We ask what share of Ga replaced by Y brings the lattice parameter a of Sc3Ga2N5 (I4/mmm) to 3.31 Å, allowing a deviation of 0.01 Å. The answer is sought through calculations with PET-MAD-S 1.6 in UPET. The search is confined to the settings 0, 25, 50, 75 and 100 %, since these are the only ones at which a run can be made.

The first run, at 50 %, gives 3.23 Å. The value so far lies below the target, but one run alone does not reveal the direction in which to move, so a second is made at 25 %, giving 3.19 Å. The last two runs, joined by a straight line, suggest that the target is reached at about 100 %. We therefore take 100 %, the nearest setting, and obtain 3.31 Å. That is close enough to 3.31 Å, so no further run is needed.